**Share of F replaced by Br and the Debye temperature of RbF (rock salt)**

At which share of F replaced by Br does the Debye temperature of RbF (rock salt) come to 186.24 K, within 4.00 K? I used PBEsol calculations in Quantum ESPRESSO to find out. I can only run the calculation at the following settings: 0, 25, 50, 75 and 100 %.

I started at 100 %, which gives 138.14 K. At the extreme setting used first, the result was too low. I therefore turned to the remaining side and ran 50 %, which gives 166.59 K.

The linear estimate from the last two runs is about 15 %. I used 25 %, the nearest setting available, and it gives 188.89 K. That result lies close enough to the target of 186.24 K, and the search stops after three runs.